The runs below seek the biaxial strain in the (10-10) plane at which Ti4W5 (P-3m1) has a volume per atom of 15.804 Å³, within 0.030 Å³. All of them were carried out with HSE06 in the unnamed code. Because runs are possible only at -2, -1, 0, +1 and +2 %, any setting outside this list lies beyond what the data set can address.

Starting at 0 %, the value obtained is 15.988 Å³.

The value so far was too high, and since stretching a crystal usually gives it more volume, the search moved to -1 %, which gave 15.820 Å³. As this lies within the tolerance of the target, the search ended at this point.